Locating a desired value of substitution energy among cadmium-doped crystals

Among 15 cadmium-doped crystals, a crystal with a substitution energy of 1.6 eV, within 0.2 eV, was sought by calculating the substitution energy of one candidate after another with PET-MAD-S 1.6 in UPET.

The table below lists the candidates together with their distance to the site's neighbours, taken from earlier calculations.

| candidate | crystal structure | defect | mean distance to neighbours (Å) |
|---|---|---|---|
| Ag6Au7 | R-3m | Cd-doped, cell of 52 atoms | 3.243 |
| Al2InAsP2 | Imm2 | Cd-doped, cell of 30 atoms | 2.580 |
| Ag5HgSn2 | Pm | Cd-doped, cell of 32 atoms | 3.003 |
| Al2Ru | I4/mmm | Cd-doped, cell of 48 atoms | 2.844 |
| Sc2GaN3 | Cmc2_1 | Cd-doped, cell of 36 atoms | 2.326 |
| Li5In4 | P-3m1 | Cd-doped, cell of 36 atoms | 3.098 |
| AlAs | NiAs type | Cd-doped, cell of 48 atoms | 2.762 |
| LiHg3 | P6_3/mmc | Cd-doped, +1.2% biaxial strain in the (0001) plane, cell of 24 atoms | 3.173 |
| GaIn2P3 | P3m1 | Cd-doped, cell of 24 atoms | 2.511 |
| MoB4 | Immm | Cd-doped, cell of 25 atoms | 2.341 |
| Ca2Mg3In | R-3m | Cd-doped, cell of 24 atoms | 3.042 |
| InI | Cmcm | Cd-doped, cell of 28 atoms | 3.318 |
| Al3GaAsP3 | Pmm2 | Cd-doped, cell of 32 atoms | 2.517 |
| Ti3AlC | Pm-3m | Cd-doped, cell of 35 atoms | 2.997 |
| In3Ni2 | P-3m1 | Cd-doped, cell of 30 atoms | 2.680 |

The choice was guided by earlier results for cadmium-doped crystals, in which a larger distance to the site's neighbours usually accompanied a lower substitution energy. The first candidate is Cd-doped Ag6Au7, whose substitution energy comes out as -0.5 eV. The value being too low, the search turns to Cd-doped Al2Ru, which has a smaller distance to the site's neighbours (2.844 Å). Its calculated value is 1.7 eV. Its result meets the target of 1.6 eV within the tolerance, which identifies it as the crystal sought.